The search seeks, among 12 crystals of space group P-3m1, one with an effective electron mass of 0.38 mₑ to within 0.01 mₑ, calculating each candidate in turn with PBEsol in FLEUR MaX-R8.1. For each candidate, the minimum direct gap from earlier calculations is as follows.

| candidate | minimum direct gap (eV) |
|---|---|
| Al2GaN3 | 4.0 |
| SrMg2N2 | 1.8 |
| Y2InN3 | 1.9 |
| LaIn2SbO6 | 2.3 |
| CdPb2Se3 | 0.4 |
| LuYAl2O6 | 3.9 |
| SrCd2F6 | 4.0 |
| AlGaCu2O4 | 2.1 |
| CaZn2P2 | 1.0 |
| Sc2GaN3 | 1.9 |
| Na2CuBr3 | 1.4 |
| CsAu3S2 | 1.9 |

In earlier results for crystals of space group P-3m1, those with a larger minimum direct gap mostly showed a larger effective electron mass. Candidates are chosen with this in mind. SrMg2N2 is taken first and gives 0.19 mₑ. To raise the result, LuYAl2O6, with a larger minimum direct gap of 3.9 eV, is calculated next: 0.39 mₑ. At 0.39 mₑ, LuYAl2O6 meets the target of 0.38 mₑ in two runs.